Which pressure gives LiV4BiO12 (P-1) a mean nearest-neighbour distance of 1.7985 Å, within 0.0007 Å? Calculations with CHGNet 0.3.0+D3(BJ), carried out in the chgnet package, settle this. No settings other than 0, 2.5, 5, 7.5 and 10 GPa can be run.

The first setting tried is 2.5 GPa. It gives 1.7958 Å. So far the value is too low. The relevant fact is that pressure usually brings the atoms closer together. Accordingly, 0 GPa is tried next. Its result is 1.7984 Å. This meets the target of 1.7985 Å within the tolerance. Two runs were needed in total.